# Finding the biaxial strain in the (0001) plane that gives ReWSe2S2 (P-6m2) the wanted density of states near the Fermi level

The task is to find out at which biaxial strain in the (0001) plane the density of states near the Fermi level of ReWSe2S2 (P-6m2) equals 0.56 states/eV per atom, within 0.01 states/eV per atom, using calculations with r2SCAN+D3(BJ) in VASP 6.6.1. One practical point before we go on: calculations can be done only at 0, +0.75, +1.5 and +2.25 %.

The first run, at 0 %, gives 0.45 states/eV per atom. Here is what we know so far: the first run used the end of the range, and its value is too low. The remaining settings all lie on one side of it. Trying +0.75 % next, we get 0.50 states/eV per atom. With a straight line through the two latest results, we expect the target near +1.65 %. The nearest setting we have is +1.5 %, and there we get 0.56 states/eV per atom. That is close enough to the target of 0.56 states/eV per atom, so the search stops here after three runs.